Finding the share of Pb replaced by Hg that gives SnPb3 (C2/m) the wanted density of states near the Fermi level

Which share of Pb replaced by Hg gives SnPb3 (C2/m) a density of states near the Fermi level of 0.395 states/eV per atom, within 0.005 states/eV per atom? Calculations with r2SCAN in the unnamed plane-wave code settle this. We take the structures from an earlier relaxation with PBEsol. Only 0, 33.3, 66.7 and 100 % are available as settings for the runs.

We start at 66.7 % and get 0.408 states/eV per atom.

The value is too high. With only one run we cannot tell the direction, so a second run at 0 % follows and gives 0.491 states/eV per atom.

Since that step goes the wrong way, we try 100 %, on the other side, which gives 0.384 states/eV per atom.

Between 66.7 % and 100 % there is no further setting to try, and neither result falls within the tolerance of the target. The best we have is 100 %, which gives 0.384 states/eV per atom. Interpolating linearly, 0.395 states/eV per atom would lie at about 85 %.